The volume per atom of crystals that contain oxygen: finding a match to a target

With r2SCAN in VASP, the volume per atom of 8 crystals that contain oxygen is calculated in turn to find one within 0.30 Å³ of 17.17 Å³. Known values of mean atomic mass for the candidates:

| candidate | mean atomic mass (u) |
|---|---|
| YScAl2O6 (Imm2) | 28.38 |
| CaHgSO (P6_3mc) | 72.18 |
| Sr2NbAlO6 (Fm-3m) | 39.11 |
| LuScO3 (R3) | 53.58 |
| MgHfIn2O6 (P-3m1) | 52.84 |
| FePO4 (P6_422) | 25.14 |
| Al3GaO6 (Cm) | 24.67 |
| Ag3PO4 (R3c) | 52.32 |

The choice is guided by earlier results for crystals that contain oxygen: where the mean atomic mass is higher, the volume per atom is mostly larger as well.

For YScAl2O6, the first candidate, the volume per atom is 9.81 Å³. Too low. Moving to a higher mean atomic mass, the next candidate is LuScO3 (53.58 u), which yields 12.69 Å³. The value is too low, so CaHgSO is tried next for its higher mean atomic mass of 72.18 u. It gives 20.01 Å³. The results so far and the rule that guided the search place the wanted mean atomic mass between 53.58 u and 72.18 u, but no untried candidate falls in that range. The closest result, after three runs, was that of CaHgSO, at 20.01 Å³.